At which share of O replaced by Br does the lattice parameter c of BaO (NiAs type) reach 6.5365 Å, within 0.0060 Å? I answer this question with PBEsol calculations in the unnamed plane-wave code. The settings at which I am able to carry out runs are 0, 2.78, 4.17 and 6.25 %.

I start with a run at 6.25 % and obtain 6.6657 Å. Since I began at an extreme setting and the value was too high, every remaining candidate lies on one side of it. I therefore move to 4.17 % and obtain 6.6254 Å. Going in the same direction, I try 2.78 % next, since the last step did not go far enough. It gives 6.5885 Å. From the last two runs, a straight line suggests about 0.8 %. I take 0 %, the nearest available setting, which gives 6.5380 Å. The result is close enough to the target, so I end the search after four runs.

I collect every run described above in the following table, in the order in which they were made.

```
share replaced (%)	c (Å)
6.25	6.6657
4.17	6.6254
2.78	6.5885
0	6.5380
```